There are 13 crystals of space group R32. We need one with a minimum direct gap of 5.37 eV within 0.10 eV. Each candidate is run separately with HSE06 in VASP. All geometries come from a prior relaxation with PBE.

The mean atomic mass of each candidate is already known:

```
candidate	mean atomic mass (u)
LaAl2BO6	29.97
Ca2SiCO6	21.62
CO2	14.67
SiPbO3	56.66
ZnSnO3	46.42
LaGa2BO6	38.52
BaSc2HfO6	50.17
LaYGa2O6	46.33
TiO2	26.62
LaIn2BO6	47.54
SrSc2SnO6	39.22
LaLuSc2O6	49.98
SnPbO3	74.78
```

Earlier results for crystals of space group R32 show that a higher mean atomic mass mostly goes with a smaller minimum direct gap. This guides the choice.

The first run is on SrSc2SnO6. It gives 2.78 eV.

Too low, so we look for a lower mean atomic mass. Ca2SiCO6 has 21.62 u. It gives 5.81 eV.

A straight line through the last two results puts the target at a mean atomic mass of about 24.18 u. Of those left, TiO2 comes nearest (26.62 u). It gives 5.39 eV.

This is the crystal that was looked for. The search ends after three runs.